The aim was to find the share of Ge replaced by Si at which the volume per atom of GeO2 (Pbcn) reached 7.7 Å³, within 0.1 Å³. Each run was an r2SCAN calculation in VASP 6.6.1. No runs were possible at settings other than 0, 25, 50, 75 and 100 %.

The first run, at 50 %, gave 8.4 Å³. The result lay above the target, and a second point was needed to find the direction. At 75 % the value was 8.0 Å³.

A linear estimate from the last two runs put the target at about 94 %, so the next run was at 100 %, the closest setting available. It gave 7.7 Å³. That value was close enough to 7.7 Å³, and the search stopped there, having taken three runs.